What pressure gives Al3Ga3WO12 (R3) the lattice parameter c we want?

The aim is to find the pressure that gives Al3Ga3WO12 (R3) a lattice parameter c of 8.2502 Å, within 0.0050 Å. This is worked out with a series of calculations using PBE in CP2K 2026.2. Runs are possible at 0, 3, 6 and 9 GPa, and at no other settings.

A first calculation at 0 GPa yields 8.2867 Å. With the current value too high, we can use a simple physical fact. Pressure usually shortens the lattice parameters. Following this, the search moves to 3 GPa and obtains 8.2505 Å. This meets the target of 8.2502 Å within the tolerance, so no further runs are needed. In all, the search took two runs.